From a set of 13 films that contain aluminium, a crystal with a minimum direct gap of 1.640 eV, within 0.090 eV, is to be found by successive PBE calculations with Quantum ESPRESSO 7.5.

Below, the candidates are given with the mean nearest-neighbour distance known from earlier calculations.

```
candidate         crystal structure                     film  mean nearest-neighbour distance (Å)
AlGaInP3(010)                    Cm                    8.0 Å                                 2.39
YAlGaN3(100)                   P2_1                   10.2 Å                                 1.94
CaAl2SiPb(11-20)               P3m1                    8.7 Å                                 2.67
HfAl2PbO6(11-20)              P-3m1                    3.5 Å                                 1.91
AlGa2B2P5(11-20)                R3m                    3.6 Å                                 2.08
InAlN2(11-20)                  P3m1                    6.7 Å                                 1.91
YSc2AlN4(110)                     –  10 Å, Al at the surface                                 2.13
AlGaSbAs(11-20)                P3m1                    4.2 Å                                 2.51
AlN(11-20)                 wurtzite                    7.8 Å                                 1.85
AlP(10-10)                 wurtzite                   16.8 Å                                 2.35
AlBiO3(11-20)                   R3c                   10.8 Å                                 1.94
Al2InP3(11-20)                 P3m1                    6.0 Å                                 2.38
Sc4AlInN6(010)                 Cmmm                   20.2 Å                                 2.16
```

In previous results for films that contain aluminium, the mean nearest-neighbour distance and the minimum direct gap tend to move in opposite directions, so a larger mean nearest-neighbour distance is taken to indicate a smaller minimum direct gap when candidates are selected. CaAl2SiPb(11-20) is calculated first and gives 0.383 eV. As the result is too low, AlP(10-10) is calculated next, its mean nearest-neighbour distance of 2.35 Å being smaller. It yields 1.934 eV. A linear estimate from the last two results puts the target near a mean nearest-neighbour distance of 2.41 Å. The nearest remaining candidate, AlGaInP3(010), with 2.39 Å, yields 1.607 eV. This crystal is therefore the one sought, and the search was ended after three runs.